To find the share of Zn replaced by Ag at which LaZn (CsCl type) attains a density of states near the Fermi level of 1.057 states/eV per atom, within 0.009 states/eV per atom, we performed a series of PBE calculations with SIESTA 5.4.2. The crystal structures used in these calculations had been relaxed beforehand with r2SCAN. Since runs are possible only at 0, 33.3, 66.7 and 100 %, the answer is restricted to these values.

Starting at 33.3 %, we obtain 1.013 states/eV per atom. The result lies below the target. Because one run alone does not indicate the direction of change, we carried out a second calculation at 66.7 %, which yields 1.052 states/eV per atom. This is close enough to the target of 1.057 states/eV per atom to fall within the tolerance, which ended the search.